Goal of this workflow: a minimum direct gap of 4.279 eV (within 0.030 eV) for BN (P6_3/mmc), reached by adjusting the biaxial strain in the (0001) plane. Each run is an SCAN calculation in GPAW 26.7.0. Structure relaxation was done in an earlier step, using rev-vdW-DF2. The settings available for a run are -3, -1.5, 0, +1.5 and +3 %, and nothing in between.

Running at 0 % first, we obtain 4.036 eV. We are below the target, but one run does not give us a slope. At −1.5 %, the next run gives 4.164 eV. Drawing a straight line through the last two points puts the target near −2.8 %. We run at −3 %, the closest setting we can use, and get 4.289 eV. That is close enough to 4.279 eV, and the search ends after three runs.

The runs described above are collected below in the order they were made.

| strain (%) | minimum direct gap (eV) |
|---|---|
| 0 | 4.036 |
| −1.5 | 4.164 |
| −3 | 4.289 |